### Search over pressure for a target lattice parameter a of BaSrRu2O6 (Fm-3m)

The target is a lattice parameter a of 8.01 Å for BaSrRu2O6 (Fm-3m), with a tolerance of 0.01 Å. The setting varied is pressure, and each point is calculated with MACE-MPA-0 in MACE 0.3.16. The accessible settings are limited to 0, 2, 4 and 8 GPa.

At 0 GPa, the first calculation yields 8.05 Å.

Because pressure usually shortens the lattice parameters, a value that is too high points to 2 GPa as the next setting. That run gives 8.02 Å. The tolerance is met, and the search concludes.